# Screening elemental crystals by elastic constant C11

Which of 12 elemental crystals has an elastic constant C11 of 573 GPa, within 20 GPa? The elastic constant C11 is calculated one candidate at a time with revPBE in GPAW. For each candidate, the volume per atom from earlier calculations is shown in the table.

```
candidate  structure  volume per atom (Å³)
W                bcc                  16.3
Sn           diamond                  37.4
Ge           diamond                  24.4
Nb               bcc                  18.3
Ti               fcc                  17.7
Mo               bcc                  15.9
Au               fcc                  18.5
Ta               bcc                  18.6
Pt               fcc                  15.8
Ir               fcc                  14.6
Au               bcc                  18.7
Si           diamond                  20.8
```

The choice is guided by earlier results for elemental crystals. In these, the elastic constant C11 is mostly lower where the volume per atom is larger. First candidate: Pt. Result: 287 GPa. To bring the value up, a crystal with a smaller volume per atom is chosen. This is Ir (14.6 Å³), which gives 569 GPa. That is within the tolerance, so this crystal is the one sought. The search took two runs.